Locating a crystal with a set band gap among crystals that contain oxygen

Among 10 crystals that contain oxygen, a band gap of 4.775 eV, within 0.200 eV, is sought. Each candidate is calculated in turn with HSE06@PBE in GPAW 26.7.0. All calculations used structures relaxed earlier with PBEsol.

For all candidates the mean atomic mass is known and listed below.

| candidate | mean atomic mass (u) |
|---|---|
| LiH2BrO (Cmcm) | 20.97 |
| KNaTaNbO6 (R3m) | 43.19 |
| Zr2InAuO6 (Pmm2) | 59.02 |
| AgBiO2 (P6_3/mmc) | 87.21 |
| Cs4Ag3AuO4 (Fmm2) | 93.02 |
| W3Ge2SnO15 (Cm) | 50.26 |
| SrHgO2 (R-3m) | 80.05 |
| Ge2CO6 (C222) | 28.14 |
| LiAlSi2O6 (C2/c) | 18.61 |
| Mg3ZnO4 (P4/mmm) | 25.29 |

For crystals that contain oxygen, earlier results link a higher mean atomic mass to a smaller band gap in most cases. The choice follows this rule. First candidate: AgBiO2. Its band gap comes out as 1.706 eV. The value falls short of the target, so the next candidate has a lower mean atomic mass. KNaTaNbO6, at 43.19 u, gives 4.043 eV. The last two results, joined by a straight line, suggest a mean atomic mass of about 29.40 u. The nearest candidate still available is Ge2CO6 at 28.14 u. It gives 5.481 eV. No crystal met the search. The wanted mean atomic mass, inferred from the results and the rule guiding the search, lies between 28.14 u and 43.19 u. No remaining candidate has a value in that range. The result nearest to it was Ge2CO6's, 5.481 eV.